The question is which of 11 crystals that contain arsenic has a longitudinal speed of sound of 5.640 km/s, within 0.070 km/s. The longitudinal speed of sound is calculated for one candidate at a time with PET-OMAD-S in UPET.

Earlier calculations already give the mean nearest-neighbour distance for every candidate, as listed here:

```
candidate           mean nearest-neighbour distance (Å)
Ga4In3Sb2As5 (R3m)                               2.5483
AlGa2AsP2 (I-4m2)                                2.3807
Al4SbAs2P (Pmm2)                                 2.4423
Ga5AsP2N2 (R3m)                                  2.1324
B5As2PN2 (R3m)                                   1.7547
Ga5SbAsP3 (R3m)                                  2.3948
HgAs2O6 (P-31m)                                  1.9239
AlTlAsP (R3m)                                    2.4888
NiAsSe (P2_13)                                   2.3968
AlGaIn8As4P6 (P1)                                2.4994
Ga3Sb2As (I-4m2)                                 2.5638
```

For crystals that contain arsenic, earlier results show that the longitudinal speed of sound is mostly lower where the mean nearest-neighbour distance is larger, so the search follows that trend.

1. AlGaIn8As4P6 was calculated first and gives a longitudinal speed of sound of 4.543 km/s.
2. Being too low, this calls for a candidate with a mean nearest-neighbour distance that is smaller. Ga5AsP2N2, at 2.1324 Å, gives 5.640 km/s.

This is the one we were after, which ends the search after two runs.